Among 11 films that contain boron, one with a minimum direct gap of 0.44 eV, within 0.05 eV, is sought. Each candidate gets a separate r2SCAN calculation in VASP 6.6.1. Earlier calculations provide these mean nearest-neighbour distances for the candidates:

```
candidate         crystal structure   film  mean nearest-neighbour distance (Å)
GaBN2(11-20)                   P3m1  4.3 Å                                1.583
Al3InBAs5(11-20)                R3m  5.9 Å                                2.318
Al2B3As5(100)                    C2  4.1 Å                                2.086
BSi2As(110)                   I-42d  3.6 Å                                1.991
AlB3P2N2(010)                    Cm  4.6 Å                                1.652
AlBSb2(11-20)                   R3m  4.0 Å                                2.312
B6P(0001)                      R-3m  7.9 Å                                1.725
Al2In2BP5(010)                   Cm  7.7 Å                                2.221
InBSb2(11-20)                  P3m1  6.1 Å                                2.301
InBP2(11-20)                   P3m1  3.6 Å                                2.028
B5Sb2AsP2(11-20)                R3m  3.4 Å                                1.950
```

The choice draws on earlier results for films that contain boron: there, a larger mean nearest-neighbour distance usually comes with a smaller minimum direct gap.

For B5Sb2AsP2(11-20), the first candidate, the minimum direct gap comes out as 1.62 eV. A larger mean nearest-neighbour distance should lower the result, so Al3InBAs5(11-20) (2.318 Å) follows and gives 0.29 eV. A straight line through the last two results puts the target at a mean nearest-neighbour distance of about 2.276 Å. Of the remaining candidates, InBSb2(11-20) comes nearest, at 2.301 Å, and gives 0.45 eV. After three runs, InBSb2(11-20) gives 0.45 eV, meeting the target.